Target: a net spin moment per atom of 0.61 μB, with a tolerance of 0.05 μB, from a pool of 11 films with (001) faces that contain copper. We calculate candidates one by one with PBE in VASP.

Earlier calculations provide the mean nearest-neighbour distance for every candidate, listed in the following table.

```
candidate,crystal structure,film,mean nearest-neighbour distance (Å)
Co2Cu(001),C2/m,11.3 Å,2.425
NiCu3Pt(001),–,"13 Å, Ni at the surface",2.515
CoCu2(001),–,"11 Å, Co at the surface",2.544
Fe3Cu2(001),–,"9 Å, Cu at the surface",2.460
ZrTiCu2(001),–,"12 Å, Zr at the surface",2.626
Ti3Al2Cu(001),P2/m,13.6 Å,2.684
FeNiCuO3(001),–,"13 Å, Cu at the surface",2.057
Mn3Cu2O5(001),–,"11 Å, Cu at the surface",2.029
Co3Cu2(001),Immm,12.6 Å,2.451
FeNiCu3(001),–,"11 Å, Fe at the surface",2.470
AlCo2Cu2(001),I4/mmm,7.3 Å,2.463
```

Among films with (001) faces that contain copper, a larger mean nearest-neighbour distance has mostly gone with a smaller net spin moment per atom in earlier results. That guides which candidate we try. First up is ZrTiCu2(001), which gives 0.15 μB. That is too low, so the next pick has a smaller mean nearest-neighbour distance: Co2Cu(001), at 2.425 Å. It gives 1.13 μB. A linear estimate through the last two points suggests a mean nearest-neighbour distance near 2.532 Å. CoCu2(001), with 2.544 Å, is the nearest candidate left, and it gives 0.61 μB. That is close enough to 0.61 μB. This crystal is the answer, and the search took three runs.